Product of resistivity and mean free path of Cu (fcc) as a function of strain along [111] under uniaxial stress

The product of resistivity and mean free path of Cu (fcc) depends on the strain along [111] under uniaxial stress. The setting at which it reaches 6.57 ×10⁻¹⁶ Ω m², within 0.01 ×10⁻¹⁶ Ω m², is located here by calculations with PBE+D3 in VASP. Calculations can be performed only at the following settings: 0, +1, +2 and +3 %.

A first calculation at 0 % yields 6.53 ×10⁻¹⁶ Ω m². The next run uses +1 % and gives 6.57 ×10⁻¹⁶ Ω m². It was chosen because the first run, at a setting at one end of the range, had given a value that was too low, which left only settings on one side. It agrees with the target of 6.57 ×10⁻¹⁶ Ω m² within the tolerance, which concludes the search.